I looked for the biaxial strain in the (10-10) plane at which AlN (wurtzite) has a lattice thermal conductivity at 300 K of 364.4 W/(m K), allowing 1.0 W/(m K) either way, using PET-OMat-S+D3(BJ) in UPET. The calculations can only be carried out at -3.6, -2.4, -1.2 and 0 %, so the answer is limited to these settings.

The starting point was 0 %, where the result was 317.0 W/(m K). -2.4 % was tried next, because the first run, made at the end of the range of settings, gave a value that was too low and left candidates on one side only. It gave 361.5 W/(m K). That moved in the right direction but fell short, so the next run was further on, at -3.6 %, giving 363.9 W/(m K). With this result the target is met within the tolerance, after three runs.

Below is a table of all the runs mentioned, kept in their original order.

```
strain (%)  lattice thermal conductivity at 300 K (W/(m K))
0                                                     317.0
-2.4                                                  361.5
-3.6                                                  363.9
```